Here we search for the biaxial strain in the (110) plane that gives Mg2AgPd (P4/mmm) a maximum zone-centre phonon frequency without LO shift of 260.3 cm⁻¹, to within 1.0 cm⁻¹. The calculations are done with PET-OMat-S, using UPET. Only the following settings are open to us for calculations: 0, +1.2, +2.4 and +3.6 %. Any answer must come from one of these.

The search starts at 0 %, where the result is 267.7 cm⁻¹.

A value that is too high at an extreme setting narrows the search a good deal: only the settings on one side are left. Following this, we move on to +1.2 %. The calculation gives 259.9 cm⁻¹. This is within the tolerance, so we stop. In total the search needed two runs.